I looked for the pressure at which the lattice parameter a of GaBPN (P3m1) hits 2.5837 Å (tolerance 0.0005 Å), using rev-vdW-DF2 in VASP. Runs are only available at 0, 0.5, 1, 1.5 and 2 GPa.

The first run, at 0 GPa, gives 2.5938 Å. The value is too high, and since pressure usually shortens the lattice parameters, the next run uses 0.5 GPa. It gives 2.5912 Å. A linear estimate from the last two runs points to about 1.94 GPa, so I ran the nearest setting, 2 GPa: 2.5840 Å. That meets the target of 2.5837 Å within the tolerance, so no further runs are needed.